The aim is to find the biaxial strain in the (0001) plane at which TiFeO3 (R-3) has a mean nearest-neighbour distance of 1.9343 Å (tolerance 0.0010 Å). Calculations were run with PBE in VASP. The available settings are limited to 0, +1, +2 and +3 %.

The search begins at +3 %, which yields 1.9607 Å. It is known that stretching a crystal usually moves its atoms apart. As the value at this point was too high, +1 % was chosen next and returned 1.9431 Å. Drawing a straight line through the last two results puts the target near 0.0 %. At 0 %, the nearest setting available, the value is 1.9348 Å. This is within the tolerance of the target, so the search ends here.